Among 8 single layers, we look for one with an ionisation energy within 0.05 eV of 6.85 eV. Calculations with SCAN in GPAW are run for one candidate at a time. The geometry of each crystal was taken from a previous relaxation with r2SCAN+D3(BJ).

For each candidate the band gap is already known from earlier calculations:

| candidate | band gap (eV) |
|---|---|
| Sb2TeSe2 | 0.92 |
| GaTeCl | 2.64 |
| InTe | 1.81 |
| GaS | 2.81 |
| CdCl2 | 4.61 |
| MoS2 | 1.75 |
| WMoTe2S2 | 1.39 |
| Sn3Se2S4 | 1.61 |

In single layers, as earlier results show, the ionisation energy is mostly higher where the band gap is larger. This points to which candidate to take.

The search starts with Sn3Se2S4, which gives 6.79 eV.

This is too low, so the next candidate should have a larger band gap: MoS2, with 1.75 eV. It gives 6.19 eV.

The result for MoS2 moved away from the target, against the rule of thumb, so the band gap is not all that counts. The search continues. To bring the value up, we pick a crystal whose band gap is larger: GaTeCl, at 2.64 eV. The result is 6.82 eV.

GaTeCl meets the target with 6.82 eV, after three runs.